## The refractive index across crystals that contain scandium and the search for a desired value

Among 14 crystals that contain scandium, we seek one whose refractive index is 2.78 within 0.04, calculating candidates one by one with PBEsol in VASP. Previous calculations provide the minimum direct gap for all of the candidates. These values are given below.

<table>
<tr><th>candidate</th><th>structure</th><th>minimum direct gap (eV)</th></tr>
<tr><td>Mg2ScSe3F</td><td>P-6m2</td><td>1.5</td></tr>
<tr><td>ScAl2GaN4</td><td>R3m</td><td>2.2</td></tr>
<tr><td>MgSc2S4</td><td>spinel</td><td>1.5</td></tr>
<tr><td>Sc3Al2InN6</td><td>P31m</td><td>2.4</td></tr>
<tr><td>YScTa2O8</td><td>P2</td><td>4.2</td></tr>
<tr><td>ScB3N4</td><td>P3m1</td><td>1.9</td></tr>
<tr><td>ScAlIn2N4</td><td>P2/m</td><td>1.4</td></tr>
<tr><td>ScOF</td><td>R-3m</td><td>4.5</td></tr>
<tr><td>ScAlIn2N4</td><td>Cm</td><td>1.9</td></tr>
<tr><td>ScGaB2N4</td><td>Cm</td><td>2.1</td></tr>
<tr><td>ScInSi2O7</td><td>C2</td><td>3.6</td></tr>
<tr><td>ScNbSi2O8</td><td>I-4m2</td><td>3.2</td></tr>
<tr><td>ScAuO2</td><td>P6_3/mmc</td><td>1.9</td></tr>
<tr><td>YScTaNbO8</td><td>P2</td><td>3.9</td></tr>
</table>

Which candidate to try is decided with reference to crystals that contain scandium, for which earlier work shows that a larger minimum direct gap is mostly accompanied by a lower refractive index.

We begin with YScTaNbO8, which gives 2.25. To raise the result, a candidate with a smaller minimum direct gap is needed, and ScAl2GaN4 (2.2 eV) is calculated next, giving 2.70. This is too low, so a crystal with a smaller minimum direct gap is taken next: ScB3N4, whose minimum direct gap is 1.9 eV. It gives 2.68. Against expectation, ScB3N4 lies further from the target than before, which shows that the minimum direct gap alone does not decide the outcome. We proceed with the search. As the result falls short of the target, the next candidate should have a smaller minimum direct gap. Mg2ScSe3F, with 1.5 eV, yields 2.81. As the value lies within the tolerance of the target, this crystal is the one sought, found after four runs.